The task is to find, among 11 crystals that contain indium, one with a mean nearest-neighbour distance of 2.2234 Å to within 0.0400 Å. Candidates are calculated one by one with MACE-MPA-0 in MACE. For all candidates the mean atomic mass is available in advance:

| candidate | structure | mean atomic mass (u) |
|---|---|---|
| LaIn2Ni | Cmmm | 106.8 |
| LiIn | CsCl type | 60.9 |
| In2AsO5 | P-1 | 48.1 |
| AlGaInN3 | P3m1 | 42.3 |
| MgTiIn2O6 | P4/mmm | 39.8 |
| In2CO | R-3m | 64.4 |
| AlGa2InO6 | Cm | 37.7 |
| NaInO | P-42m | 51.3 |
| Al3In3B2N8 | P3m1 | 34.9 |
| InCu3 | Cu3Au type | 76.4 |
| InAg2Sb | Pmma | 113.1 |

Among crystals that contain indium, a higher mean atomic mass has mostly gone with a larger mean nearest-neighbour distance in earlier results, and the choice is guided by this.

1. The first candidate is InAg2Sb, with a mean nearest-neighbour distance of 2.8664 Å.
2. The value lies above the target, so InCu3, whose mean atomic mass of 76.4 u is lower, is calculated next, giving 2.7315 Å.
3. With the result above the target, AlGaInN3 follows, having a mean atomic mass of 42.3 u, which is lower. Its result is 1.9550 Å.
4. Linear estimation from the last two results points to a mean atomic mass near 54.1 u. NaInO, whose mean atomic mass is 51.3 u, is the closest left, and it gives 2.2045 Å.

With the target of 2.2234 Å met within the tolerance, the search ends here, after four runs, with this crystal.